Which of these 14 films with (11-20) faces has an ionisation energy of 5.71 eV, within 0.06 eV? We find out by calculating one candidate after another with r2SCAN in VASP 6.6.1. Structure relaxation was done separately, with PBEsol. The table lists the band gap of every candidate, taken from earlier calculations.

\begin{tabular}{lrrr}
\hline
candidate & crystal structure & film & band gap (eV) \\
\hline
Cd2HgTe2Se(11-20) & P3m1 & 9.0 Å & 1.5 \\
TlBiTeSe(11-20) & R3m & 4.4 Å & 1.5 \\
Al4GaP5(11-20) & R3m & 3.9 Å & 2.5 \\
SnPbTeS(11-20) & R3m & 8.6 Å & 1.1 \\
Ca2N(11-20) & R-3m & 7.1 Å & 0.1 \\
GaIn4Sb3As2(11-20) & R3m & 6.7 Å & 0.4 \\
ZnCd2Te2S(11-20) & P3m1 & 8.6 Å & 1.9 \\
AlIn2P3(11-20) & P3m1 & 8.1 Å & 1.7 \\
Al4GaSb4P(11-20) & R3m & 8.5 Å & 1.0 \\
Ga2AsP(11-20) & R3m & 5.9 Å & 0.5 \\
Mg3Te2S(11-20) & P3m1 & 6.5 Å & 2.8 \\
Al2SbP(11-20) & R3m & 4.1 Å & 2.1 \\
KGdS2(11-20) & R-3m & 4.0 Å & 3.2 \\
SrZn2Sb2(11-20) & P-3m1 & 4.5 Å & 1.5 \\
\hline
\end{tabular}

In earlier results for films with (11-20) faces, band gap and ionisation energy mostly rise together: a larger band gap, a higher ionisation energy. That tells us where to look.

1. The first run, for Cd2HgTe2Se(11-20), gives 5.48 eV.
2. Too low, so we go to a larger band gap: AlIn2P3(11-20) (1.7 eV), which gives 5.67 eV.

That fits, so the search stops with this crystal after two runs.